The goal is a mean nearest-neighbour distance of 1.9535 Å, within 0.0008 Å, for Mg3FeB8 (Cmmm), and the setting we vary is the biaxial strain in the (001) plane. All runs use PBE in VASP 6.6.1. The calculations can only be carried out at 0, +0.5, +1 and +1.5 %, so the answer has to come from among these settings.

Starting from +1 %, the result is 1.9653 Å. Our current value is too high. Physics points the way here: stretching a crystal usually moves its atoms apart. Following that, we moved to 0 % and obtained 1.9540 Å. With 1.9540 Å at 0 %, the target of 1.9535 Å is met, and the search ends after two runs.